## Which of the crystals that contain caesium has the wanted maximum zone-centre phonon frequency without LO shift?

Using PBEsol in VASP, we calculate the maximum zone-centre phonon frequency without LO shift of 9 crystals that contain caesium one at a time until one comes to 194.3 cm⁻¹, within 20.0 cm⁻¹. For every candidate we already know the mean atomic mass, given in the following table.

| candidate | structure | mean atomic mass (u) |
|---|---|---|
| CsCuCl2 | P4/nmm | 66.8 |
| Cs4SeS4 | P-43m | 82.1 |
| CsLuF4 | R-3m | 64.0 |
| CsNa2As | Heusler | 63.5 |
| Cs2SiF6 | Fm-3m | 45.3 |
| CsNa2Bi | Heusler | 97.0 |
| CsSr2AsCl2 | P-6m2 | 75.7 |
| CsNaMgSe2 | P-4m2 | 67.6 |
| Cs2GeF6 | Fm-3m | 50.3 |

Earlier results for crystals that contain caesium show that those with a higher mean atomic mass mostly have a lower maximum zone-centre phonon frequency without LO shift, and we use this to guide the choice.

For the first candidate, CsCuCl2, the calculation gives 251.2 cm⁻¹.

The value is too high. CsNaMgSe2 has a higher mean atomic mass, namely 67.6 u, so it comes next, giving 256.6 cm⁻¹.

The result for CsNaMgSe2 moved away from the target, against the rule of thumb, so the mean atomic mass is not all that counts. We carry on with the search. To bring the result down, we choose CsSr2AsCl2, whose mean atomic mass is higher at 75.7 u. The calculation gives 184.3 cm⁻¹.

So this is the crystal in question, and no further candidates need to be checked.